Our goal is a crystal with a maximum zone-centre phonon frequency without LO shift of 233.3 cm⁻¹, allowing 10.0 cm⁻¹ either way. There are 10 crystals that contain tantalum to choose from, and each calculation, done with PW91 in SIESTA 5.4.2, covers one of them.

The table below lists the mean nearest-neighbour distance of each candidate, known from earlier calculations.

```
candidate  structure  mean nearest-neighbour distance (Å)
TaVC2         P4/mmm                                2.173
TaC        rock salt                                2.243
TaNbC2        P4/mmm                                2.237
Ta2Cu         P4/mmm                                2.599
TaAlWC           R3m                                2.323
TaP          WC type                                2.544
Li2TaNbO6        R-3                                2.003
TaPF            Cmmm                                2.299
Ba2TiTaO6     P4/mmm                                2.188
TiTaN2          Imm2                                2.195
```

Earlier results for crystals that contain tantalum show that those with a larger mean nearest-neighbour distance mostly have a lower maximum zone-centre phonon frequency without LO shift. We use this to guide the choice. Our first calculation is for TaP, and it gives a maximum zone-centre phonon frequency without LO shift of 357.8 cm⁻¹. Too high a result points to a larger mean nearest-neighbour distance, and Ta2Cu, at 2.599 Å, is calculated next, yielding 238.2 cm⁻¹. So this crystal is the one we were looking for.